Finding the biaxial strain in the (001) plane that gives MgCu2SiS4 (I-42m) a chosen minimum direct gap

Suppose we need the minimum direct gap of MgCu2SiS4 (I-42m) to be 1.82 eV, within 0.01 eV. We find the biaxial strain in the (001) plane that achieves this by calculating with LDA in SIESTA 5.4.2 at one setting after another. Only a fixed set of settings is available for the runs, namely 0, +0.75, +1.5 and +2.25 %.

We begin at 0 % and obtain 1.90 eV. With the starting setting at one extreme and its result too high, the remaining options all lay in one direction. Following that direction, +0.75 % was run next and gave 1.86 eV.

Drawing a straight line through the last two results, we expect the target near +1.50 %. We take the closest setting we can, +1.5 %, and get 1.82 eV. The value is within the tolerance, which completes the search after three runs.